This search looks for the biaxial strain in its plane giving AlN (single layer) a minimum optical phonon frequency of 405.2 cm⁻¹, with a tolerance of 1.0 cm⁻¹. Each run is a PBE calculation in Quantum ESPRESSO 7.5. Only -1.6, -0.8, 0, +0.8 and +1.6 % are on offer as run settings.

We begin at +0.8 %, which gives 417.8 cm⁻¹. The value is above the target. With only one point the direction is unknown, so we try 0 %, which gives 412.5 cm⁻¹. Drawing a straight line through the last two points puts the target near −1.10 %. We run the nearest available setting, −0.8 %, and get 405.9 cm⁻¹. That is near enough to 405.2 cm⁻¹. Search finished after three runs.